# Searching crystals of space group P-6m2 that contain nitrogen for a target lattice parameter a

Among 11 crystals of space group P-6m2 that contain nitrogen, we look for one with a lattice parameter a of 3.3946 Å, within 0.0200 Å. Each candidate is calculated in turn with r2SCAN+D3(BJ) in the unnamed plane-wave code.

For every candidate, the mean atomic mass is known in advance:

\begin{tabular}{lr}
\hline
candidate & mean atomic mass (u) \\
\hline
AlBSbN & 43.4 \\
AlBAsN & 31.7 \\
LiNbNCl & 37.3 \\
GaBPN & 31.4 \\
YAl2B3N6 & 21.6 \\
AlBPN & 20.7 \\
ZnSnN2 & 53.0 \\
Al2GaB3N6 & 20.0 \\
InBPN & 42.7 \\
GaBAsN & 42.4 \\
InBAsN & 53.6 \\
\hline
\end{tabular}

Previous work on crystals of space group P-6m2 that contain nitrogen shows that their mean atomic masses and lattice parameters a mostly increase together, which guides the selection.

1. The calculation for AlBSbN, the first candidate, gives 3.4487 Å.
2. The last value is too high. A lower mean atomic mass points to GaBAsN, at 42.4 u, which gives 3.2697 Å.
3. Since the value falls short of the target, InBPN follows, with a higher mean atomic mass of 42.7 u. It yields 3.4072 Å.

Its value matches the target of 3.3946 Å within the tolerance, so this is the crystal the search looked for.